**Biaxial strain in the (110) plane needed to reach a target density for AlTlF4 (I4/mcm)**

Using VASP 6.6.1 with PBEsol, we look for the biaxial strain in the (110) plane at which the density of AlTlF4 (I4/mcm) comes to 6.124 g/cm³, to within 0.010 g/cm³. Sampling is restricted to -0.75, 0, +0.75 and +1.5 %, with nothing in between.

With -0.75 % as the starting point, the value is 6.289 g/cm³.

Next is +0.75 %, chosen because stretching a crystal usually lowers its density and the value so far is too high. It gives 6.123 g/cm³.

The target of 6.124 g/cm³ is met within the tolerance, and the search is complete after two runs.

Between the runs, an interpolation places exactly 6.124 g/cm³ at about +0.741 %.